Target for this search: a bulk modulus of 176.3 GPa, within 8.0 GPa, among 14 crystals of space group Cm. The candidates are calculated one by one with PET-OMat-S in UPET 0.3.1.

For each candidate, the volume per atom is available from earlier work and is summarised here.

```
candidate,volume per atom (Å³)
NbVW2Si5,14.197
Nb2AsP,17.014
AlGa6Sb7,30.046
Ta2WMo3C6,10.773
AlIn6As5N2,24.155
Co2Ni,10.783
CaMnSeS,21.691
AlIn3Bi2Sb2,36.559
HfNb5C5,12.595
Mg6Te5S,32.322
TaNb5C5,12.381
Na5Sb5P6H2,23.714
AlIn4SbAs5P,28.787
YScGaN3,12.311
```

The choice is guided by a trend seen in earlier results for crystals of space group Cm: where the volume per atom is larger, the bulk modulus is mostly lower.

Starting with AlIn6As5N2, the result was 60.9 GPa.

The result falls short of the target. The next candidate is therefore TaNb5C5, whose volume per atom is smaller at 12.381 Å³. Its result was 235.3 GPa.

The straight line through the two latest results met the target at a volume per atom of about 16.364 Å³, and Nb2AsP, at 17.014 Å³, was the nearest candidate left. It gave 172.0 GPa.

The result matches the target of 176.3 GPa, so this is the crystal that was looked for. The search took three runs.